## Screening crystals of space group P6/mmm by volume per atom

The task was to find, among 16 crystals of space group P6/mmm, one whose volume per atom was 16.353 Å³ within 0.600 Å³. Candidates were calculated one at a time with PET-OMAD-S in UPET 0.3.1. For guidance, the mean atomic mass was already available for every candidate, as listed.

| candidate | mean atomic mass (u) |
|---|---|
| CdAgC12 | 26 |
| AlB2 | 16 |
| BaGa5 | 81 |
| YH2Cl | 32 |
| Ga2AuBi3 | 161 |
| LiCu5 | 54 |
| SrGa2Pt3 | 135 |
| CaPt5 | 169 |
| AuC6 | 38 |
| GaRu3Ge2 | 86 |
| LaYRu6B4 | 73 |
| CaMg10Cd | 33 |
| Hf3NbB8 | 60 |
| YV6Sn6 | 85 |
| SrLaGe4 | 86 |
| ZrAl2 | 48 |

In earlier results for crystals of space group P6/mmm, the volume per atom was mostly larger when the mean atomic mass was higher. The candidates were chosen with this in mind. First, Hf3NbB8 was calculated and gave 9.553 Å³. This was too low, so the next candidate had a higher mean atomic mass: GaRu3Ge2, at 86 u. It gave 16.311 Å³. With this result the crystal was identified, and the search was complete.